The density of CeN (rock salt) as a function of biaxial strain in the (111) plane

We searched for the biaxial strain in the (111) plane that brings the density of CeN (rock salt) to 8.022 g/cm³ within 0.010 g/cm³, calculating each setting with MACE-MPA-0 in MACE 0.3.16. The available runs are restricted to -1, -0.5, 0, +0.5 and +1 %, and intermediate settings were not computed.

At 0 %, the starting point, the result is 7.970 g/cm³.

The value so far is too low, and since stretching a crystal usually lowers its density, the next run moved to -0.5 %, which gave 8.020 g/cm³. This lies within the tolerance around the target of 8.022 g/cm³, so the search ends after two runs.